Finding a suitable Fermi velocity among crystals that contain manganese

Which of 16 crystals that contain manganese has a Fermi velocity of 3.83 ×10⁵ m/s, within 0.10 ×10⁵ m/s? The Fermi velocity was calculated for one candidate at a time with PBE in VASP. The mean nearest-neighbour distance of each candidate is known from earlier calculations and is listed in the table below.

\begin{tabular}{lrr}
\hline
candidate & structure & mean nearest-neighbour distance (Å) \\
\hline
MnFeCo2 & Immm & 2.445 \\
MnFe & CsCl type & 2.434 \\
MnCoO2 & R-3m & 2.159 \\
MnGeN2 & P3m1 & 1.919 \\
MnFeCo2 & P4/mmm & 2.464 \\
Mn2CrCo & Pmm2 & 2.462 \\
Mn2SbAs & P-6m2 & 2.599 \\
Mn2FeSn & Heusler & 2.661 \\
MnNiAs2 & P-3m1 & 2.453 \\
Mn3Ga & Fm-3m & 2.491 \\
MnCo2Pd & P4mm & 2.517 \\
MnCuTe2 & P-3m1 & 2.810 \\
MnAuSb & half-Heusler & 2.791 \\
Mn2FeNi & P4/mmm & 2.474 \\
MnCuTe2 & R-3m & 2.802 \\
MnCdNiAg & P4mm & 2.727 \\
\hline
\end{tabular}

In earlier results for crystals that contain manganese, crystals with a larger mean nearest-neighbour distance have mostly shown a higher Fermi velocity. This observation is used to choose among the candidates.

Starting with MnCuTe2 (R-3m), the result is 7.16 ×10⁵ m/s.

The value lies above the target. MnCoO2, whose mean nearest-neighbour distance is smaller at 2.159 Å, is therefore calculated next and gives 0.92 ×10⁵ m/s.

Linear estimate from the last two points: target at a mean nearest-neighbour distance of about 2.459 Å. Closest remaining candidate: Mn2CrCo, at 2.462 Å. Result: 2.64 ×10⁵ m/s.

The last two results define a straight line. It reaches the target at a mean nearest-neighbour distance of about 2.672 Å. Among those left, Mn2FeSn is closest, at 2.661 Å, and gives 3.88 ×10⁵ m/s.

The value 3.88 ×10⁵ m/s obtained for Mn2FeSn satisfies the target, so no further candidates are calculated.